### The biaxial strain in the (001) plane needed for a given volume per atom of TiNbSi2 (Cmmm)

For TiNbSi2 (Cmmm), the question is which biaxial strain in the (001) plane gives a volume per atom of 15.077 Å³, with a tolerance of 0.040 Å³. The runs use PBEsol in VASP. Calculations are available only at -2.4, -1.2, 0, +1.2 and +2.4 %.

At 0 %, the first calculation gives 14.880 Å³. So far the value is too low. It is known that stretching a crystal usually gives it more volume, and this points to +1.2 % as the next setting. The calculation there gives 15.070 Å³. The run at +1.2 % gives 15.070 Å³, which meets the target of 15.077 Å³. This ends the search after two runs.